**Finding the biaxial strain in the (001) plane that gives PtSn4 (Ccce) the required density**

We want the biaxial strain in the (001) plane at which PtSn4 (Ccce) has a density of 9.49 g/cm³, to within 0.01 g/cm³. The runs below use PBEsol in VASP. Only the settings 0, +0.5, +1 and +1.5 % can be used here, so any value in between has to be judged from these runs.

We start at +1 %. This gives 9.38 g/cm³.
The current value is too low, and stretching a crystal usually lowers its density. This points to +0.5 % as the next setting. The run gives 9.44 g/cm³.
Drawing a straight line through the last two results, the target falls at about +0.08 %. The nearest setting we can use is 0 %. It gives 9.49 g/cm³.
That meets the target within the tolerance, which ends the search after three runs.